We determine the pressure for which the minimum direct gap of ZnSnO3 (C2/m) comes to 0.60 eV, within 0.01 eV, by a sequence of calculations with PBEsol in CP2K. The geometries on which these values rest were obtained by relaxation with PBE. At settings other than 0, 1.5, 3 and 6 GPa, no runs could be done.

A first run is made at 0 GPa. It gives 0.55 eV.

At the outermost setting the first result falls short of the target. The remaining candidates all lie on one side of it, so 1.5 GPa follows, with the result 0.60 eV.

This lies within the tolerance, and the search ends after two runs.